The aim here is to find the shear strain between [001] and [110] at which Bi2SeO2 (I4/mmm) has a mean nearest-neighbour distance of 2.4914 Å, to within 0.0020 Å. The runs were done with PBEsol in VASP. Bear in mind that we can only look at 0, +1.5, +3 and +4.5 %, since those are the settings for which runs can be done here.

A first calculation at 0 % yields 2.5043 Å. The first run sat at one end of the available settings and its value came out too high. That leaves only the settings on one side, so the next run uses +3 %, which gives 2.4774 Å. A straight line through the last two runs reaches the target at about +1.4 %. The nearest available setting is +1.5 %, which gives 2.4907 Å. That is close enough to the target of 2.4914 Å, and the search ends.

Each run discussed above appears in the table below, in the order it was performed.

| strain (%) | mean nearest-neighbour distance (Å) |
|---|---|
| 0 | 2.5043 |
| 3 | 2.4774 |
| 1.5 | 2.4907 |